The aim is to find the biaxial strain in the (111) plane at which Mg4TeSe3 (Pm-3m) has an in-plane stress of 2.13 GPa, to within 0.30 GPa. The runs use PBEsol in SIESTA. The choice is limited to -2, -1, +1 and +2 %. Settings in between can't be run.

At -2 %, the result is -2.69 GPa. We are too low at the moment. Since more stretching needs more tensile stress, -1 % is the sensible next step. It comes out at -1.29 GPa. A linear estimate from the last two points puts the target near +1.4 %. We run the closest available setting, +1 %, and get 1.22 GPa. Going by a straight line through the last two results, the target should be near +1.7 %. At +2 %, the nearest setting, we get 2.33 GPa. That matches 2.13 GPa within the tolerance, so no more runs are needed.